**Search for the biaxial strain in the (001) plane that gives Al9CuAg2 (P4/mmm) the wanted density**

Calculations with PET-OMat-S (UPET 0.3.1) were used to establish which biaxial strain in the (001) plane brings the density of Al9CuAg2 (P4/mmm) to 4.409 g/cm³, with a tolerance of 0.005 g/cm³. Runs are restricted to 0, +0.8, +1.6 and +2.4 %.

The first run, at 0 %, gives 4.437 g/cm³. It is known that stretching a crystal usually lowers its density. With the current value too high, +0.8 % is chosen next and yields 4.407 g/cm³. The result meets the target of 4.409 g/cm³ within the tolerance, which ends the search. An interpolation between the runs places the exact value of 4.409 g/cm³ at roughly +0.747 %.